Tuning the mean nearest-neighbour distance of Si3Ge (C2/m): a search over pressure

At which pressure does the mean nearest-neighbour distance of Si3Ge (C2/m) come to 2.3653 Å, within 0.0020 Å? Calculations with PET-OMat-S, run in UPET 0.3.1, are used to find out. Results can only be obtained for 0, 1, 2, 3 and 4 GPa.

The search begins at 0 GPa, which gives 2.3758 Å.
At this stage the result is too high. It is known that pressure usually brings the atoms closer together, so the search moved to 2 GPa, which gave 2.3575 Å.
The last two runs, joined by a straight line, reach the target at approximately 1.1 GPa. The next run is therefore at 1 GPa, which gives 2.3664 Å.
As this is within the tolerance around the target, the search ends.

The table below gives every run, in chronological order.

\begin{tabular}{lr}
\hline
pressure (GPa) & mean nearest-neighbour distance (Å) \\
\hline
0 & 2.3758 \\
2 & 2.3575 \\
1 & 2.3664 \\
\hline
\end{tabular}